We look for the pressure that brings the lattice parameter c of BaNaAgSnSe4 (C2) to 7.25 Å, within 0.01 Å, calculating each setting with PET-OMat-S in UPET. We can only run the calculations at 0, 1, 2 and 4 GPa.

The search opens with a run at 2 GPa, which gives 7.39 Å.

Our value is too high, and pressure usually shortens the lattice parameters. The search therefore moves to 4 GPa, where we get 7.25 Å.

This meets the target of 7.25 Å within the tolerance. The search is complete.